Which of 14 crystals that contain boron has a mean nearest-neighbour distance of 2.19 Å, within 0.03 Å? The mean nearest-neighbour distance is calculated for one candidate at a time with PBE+D3(BJ) in VASP 6.6.1.

Below, the candidates are listed together with their mean atomic mass, which is known beforehand.

| candidate | structure | mean atomic mass (u) |
|---|---|---|
| Al2InBN4 | Cm | 29.5 |
| NaBBr4 | Cmcm | 58.9 |
| VGeBC | R3m | 36.6 |
| BP | P-6m2 | 20.9 |
| B3SbN4 | Pmm2 | 26.3 |
| InBN2 | R3 | 38.4 |
| ScB5P6 | Amm2 | 23.7 |
| AlB2P3 | P-6m2 | 23.6 |
| AlB2As3 | Amm2 | 45.6 |
| LiHgB2C2 | P-3m1 | 42.2 |
| InB6N7 | Fmm2 | 19.8 |
| InB7N8 | Imm2 | 18.9 |
| InB2As3 | P-3m1 | 60.2 |
| Al2GaBN4 | Amm2 | 23.8 |

Among crystals that contain boron, a higher mean atomic mass mostly goes with a larger mean nearest-neighbour distance, as earlier results show. We use this to choose among the candidates.

The first calculation is for ScB5P6 and gives 1.90 Å.

To raise the result, we choose a higher mean atomic mass. The candidate InBN2 (38.4 u) gives 1.63 Å.

The result for InBN2 moved away from the target, against the rule of thumb. So the mean atomic mass does not decide everything. The search continues. To raise the result, we choose a higher mean atomic mass. The candidate NaBBr4 (58.9 u) gives 2.19 Å.

This crystal meets the target of 2.19 Å within the tolerance. The search ends here, after three runs.